The target is a mean nearest-neighbour distance of 2.38 Å for TiCl4 (P2/c), within 0.01 Å. The setting to vary is the share of Cl replaced by Br. Each run uses vdW-DF-cx in SIESTA. The available settings are 0, 37.5, 50, 75 and 100 %. No others can be used.

At 50 %, the first run yields 2.34 Å.

This is too low. One run does not show which way to go. A second run at 0 % gives 2.26 Å.

From the last two runs, a straight line gives about 75 %. We take 75 %, the nearest setting. It returns 2.39 Å.

This is close enough. The search is complete after three runs.

The table lists every run described above, in the order in which it was made.

| share replaced (%) | mean nearest-neighbour distance (Å) |
|---|---|
| 50 | 2.34 |
| 0 | 2.26 |
| 75 | 2.39 |